Finding the biaxial strain in the (10-10) plane that gives SiGe (P-6m2) a target mean nearest-neighbour distance

Here the goal is a mean nearest-neighbour distance of 2.4289 Å for SiGe (P-6m2), to within 0.0007 Å, by adjusting the biaxial strain in the (10-10) plane. I did the calculations with PBE in GPAW 26.7.0. For this I'm restricted to runs at 0, +0.8, +1.6 and +2.4 %.

At 0 % the first calculation gives 2.4219 Å.
The result so far is too low, and stretching a crystal usually moves its atoms apart. That points to +0.8 %, and the run there gave 2.4292 Å.
That meets the target within the tolerance, after two runs.